A series of r2SCAN calculations with VASP was used to identify the pressure at which the change in volume per atom of AgW (CsCl type) comes to −2.51 %, within 0.20 %. Calculations are available only at the following settings: 3, 6, 9 and 12 GPa.

The first run, at 9 GPa, gives −3.70 %.

The result is too low. Because one run does not reveal the trend, a further calculation at 12 GPa was carried out, giving −4.77 %.

Drawing a straight line through the two most recent runs gives an estimate of about 5.7 GPa. The nearest setting available is 6 GPa, which yields −2.55 %.

The result is within the tolerance, so no further runs were required.

For reference, all calculations are collected below in the sequence in which they were carried out.

\begin{tabular}{lr}
\hline
pressure (GPa) & change in volume (\%) \\
\hline
9 & -3.70 \\
12 & -4.77 \\
6 & -2.55 \\
\hline
\end{tabular}